### The search for a given shear modulus among crystals of space group Cmm2

Which of 14 crystals of space group Cmm2 has a shear modulus of 57 GPa, within a tolerance of 3 GPa? To answer this, the shear modulus of individual candidates is calculated in turn with PET-OMat-S in UPET.

The following table lists the formation energy of the candidates, taken from earlier calculations.

```
candidate      formation energy (eV/atom)
Si5Sn3                               0.16
MnCo7                                0.03
Al2Ga2Sb3P                          −0.19
Mg3Zn3Cd2S8                         −0.99
Li3TaTe2Se2                         −0.87
Mg3Zn3Cd2Te8                        −0.62
NaSc3HgSb2As2                       −0.41
CaMg2CdI2N2                         −0.65
Si5GePb2                             0.29
Ta2WMoSi8                           −0.40
Mg3Zn3Cd2Se8                        −0.88
Mg3Zn2Hg3Se8                        −0.71
NbMo                                −0.05
NbCu3Te2S2                          −0.30
```

Earlier results for crystals of space group Cmm2 show that those with a higher formation energy mostly also have a higher shear modulus. This tendency guides the choice of candidates here.

As the first candidate, CaMg2CdI2N2 is calculated, yielding a shear modulus of 13 GPa.

The result is below the target, which points to a crystal with a higher formation energy. For Al2Ga2Sb3P, with a formation energy of −0.19 eV/atom, the value obtained is 31 GPa.

To raise the result, a candidate with a higher formation energy is selected, namely MnCo7 (0.03 eV/atom). It yields 94 GPa.

Linear estimation from the two latest results indicates a formation energy of about −0.10 eV/atom. Of those remaining, NbMo (−0.05 eV/atom) is the nearest, and it gives 57 GPa.

The result matches the target of 57 GPa within the tolerance, so this crystal is identified as the one sought.